The aim is to find the pressure at which the change in volume per atom of AlN (wurtzite) reaches -0.89 %, to within 0.10 %. This is determined from calculations with MACE-MPA-0+D3(BJ) in MACE 0.3.16. Runs can be carried out at 1.5, 3, 4.5 and 6 GPa, and nowhere in between.

A first run at 6 GPa yields -3.11 %.

A value below the target from the first run, taken at an end of the range, leaves only one direction open. Next in that direction is 3 GPa, with a result of -1.65 %.

On a linear estimate from the two latest runs, the target lies near 1.4 GPa. The nearest setting is 1.5 GPa, giving -0.85 %.

This lies within the tolerance, so the search ends here.